**Searching crystals that contain niobium for a wanted formation energy**

Which of these 9 crystals that contain niobium has a formation energy of -0.6886 eV/atom, within 0.1000 eV/atom? The formation energy is calculated with r2SCAN in the unnamed plane-wave code, one candidate at a time. Here is the mean nearest-neighbour distance for each candidate, taken from earlier calculations.

| candidate | structure | mean nearest-neighbour distance (Å) |
|---|---|---|
| Hf2NbVO8 | I-4 | 1.9521 |
| NbW3 | P4/mmm | 2.7680 |
| TaNb2N3 | Immm | 2.1711 |
| YNbSiGeSe8 | I-4m2 | 2.3982 |
| Nb3Ge | Pm-3n | 2.6496 |
| ScNbB2 | Pmn2_1 | 2.1466 |
| TaNbMo4P6 | Cm | 2.4672 |
| NbAlO4 | P2_1 | 1.9001 |
| NbCo2Mo | Cmmm | 2.6383 |

Earlier results for crystals that contain niobium show that those with a larger mean nearest-neighbour distance mostly have a higher formation energy. This helps decide which candidate to try next.

The first candidate is NbAlO4, with a formation energy of -2.9876 eV/atom.

Since that is too low, we pick YNbSiGeSe8, whose mean nearest-neighbour distance is larger at 2.3982 Å. Its result is -0.7089 eV/atom.

So this is the crystal we were looking for.